Finding the strain along [0001] under uniaxial stress that gives LiFeC2O6 (R32) a target uniaxial stress

I look for the strain along [0001] under uniaxial stress at which the uniaxial stress of LiFeC2O6 (R32) comes to -1.78 GPa, within 0.20 GPa, using PET-OMat-S in UPET. I could only run the calculations at -1.5, -0.75, +0.75 and +1.5 %.

I start at +0.75 %, which gives 0.87 GPa. The value so far is too high. Since more stretching needs more tensile stress, I moved to -0.75 %, which gave -0.90 GPa. From a straight line through the last two points, the target should lie at about -1.50 %. The closest setting I can use is -1.5 %, and it gives -1.86 GPa. This is within the tolerance, so I stopped after three runs.